Which share of Ba replaced by Sr brings the lattice parameter a of BaSnO3 (cubic perovskite) to 4.124 Å? We accept anything within 0.004 Å. To find out, we run PBE in GPAW 26.7.0. There are runs at 0, 33.3, 66.7 and 100 %. Those are the only settings we can use.

We start at 100 %. The result is 4.101 Å. At the extreme setting used first, the computed value is too low. The remaining settings lie on a single side, and 33.3 % is taken next. It gives 4.150 Å. The last two runs define a straight line. That line reaches the target around 69 %. So we go to 66.7 %, which gives 4.126 Å. The target of 4.124 Å is met. The setting is 66.7 %, with 4.126 Å.

This table puts every run from the text in one place. It keeps the order in which they ran.

| share replaced (%) | a (Å) |
|---|---|
| 100 | 4.101 |
| 33.3 | 4.150 |
| 66.7 | 4.126 |